Rh (fcc): adjusting strain along [111] under uniaxial stress to reach a set volume per atom

This search aimed to find the strain along [111] under uniaxial stress that brings the volume per atom of Rh (fcc) to 13.474 Å³, within 0.020 Å³. All runs used PBEsol in SIESTA. Calculations could be set up at -1.2, 0, +1.2 and +2.4 % and at no other settings.

The first run, at 0 %, gave 13.571 Å³. Because stretching a crystal usually gives it more volume and the last result was too high, the next setting followed directly: -1.2 %. Its run gave 13.470 Å³.

That result met the target of 13.474 Å³, and no further runs were made. An interpolation between the runs gave about -1.15 % as the setting for exactly 13.474 Å³.